# Matching a required substitution energy within antimony-doped crystals

I ask which of 11 antimony-doped crystals has a substitution energy of 3.387 eV, within 0.200 eV, and calculate the substitution energy for one candidate at a time with PBEsol in VASP 6.6.1. From earlier calculations, the candidates have the changes in volume per atom shown here.

```
candidate,crystal structure,defect,change in volume (%)
MgZnO2,Pm,"Sb-doped, cell of 24 atoms",4.01
ZnHgS2,R3m,"Sb-doped, cell of 28 atoms",3.16
BaSrHfTiO6,I-4,"Sb-doped, cell of 40 atoms",1.23
Zn2CdS3,P3m1,"Sb-doped, cell of 24 atoms",1.47
Si5Sn,I-4m2,"Sb-doped, cell of 30 atoms",-0.30
SiP2,Pa-3,"Sb-doped, cell of 24 atoms",4.09
TeSe5,P1,"Sb-doped, cell of 30 atoms",0.24
Be3CdSe3S,R3m,"Sb-doped, cell of 32 atoms",2.63
SnGeSiC,R3m,"Sb-doped, cell of 28 atoms",0.73
CdS2,Pa-3,"Sb-doped, cell of 24 atoms",2.81
Cd4Te3Se,Pmm2,"Sb-doped, cell of 32 atoms",0.90
```

Among antimony-doped crystals, a larger change in volume per atom has mostly gone with a higher substitution energy in earlier results. I let this guide which candidate to try. A first calculation, for Sb-doped BaSrHfTiO6, gives a substitution energy of 6.115 eV. The value exceeds the target. Next comes Sb-doped Si5Sn, with a smaller change in volume per atom of -0.30 %, and it gives 0.452 eV. On a straight line through the last two results the target lies at a change in volume per atom of about 0.49 %, so I go to Sb-doped SnGeSiC, which comes nearest among the rest at 0.73 %. It yields 1.290 eV. Since the result lies below the target, I choose a candidate with a larger change in volume per atom. It is Sb-doped Cd4Te3Se (0.90 %), and the result is 1.836 eV. The search ends without a match. From the results so far and the rule that guided the search, the wanted crystal should have a change in volume per atom between 0.90 % and 1.23 %, but none of the untried candidates falls in that range. The closest result was that of Sb-doped Cd4Te3Se, at 1.836 eV.